**MoO2 (single layer): biaxial strain in its plane required for a target mean nearest-neighbour distance**

We seek the biaxial strain in its plane at which the mean nearest-neighbour distance of MoO2 (single layer) reaches 2.039 Å within 0.002 Å, using calculations with PBEsol in Quantum ESPRESSO 7.5. Runs exist for 0, +1, +2 and +4 % and for no other setting.

The first run, at 0 %, gives 2.020 Å. The result is too low. It is known that stretching a crystal usually moves its atoms apart, which points to +2 %. The run at +2 % gives 2.038 Å. The target of 2.039 Å is thus met within tolerance, after two runs.